For NiPtSi2 (Pmc2_1), we vary the strain along [010] under uniaxial stress and calculate the transverse strain with PBE in VASP 6.6.1 until it meets -0.4 %, within 0.1 %. Only the settings -2, -1, +1 and +2 % are available for runs.

A first run at +2 % returns -0.6 %. The value so far is too low. Since a crystal that is stretched in one direction usually shrinks across it, the search moves to +1 %, which gives -0.3 %. That is within the tolerance, which ends the search after two runs.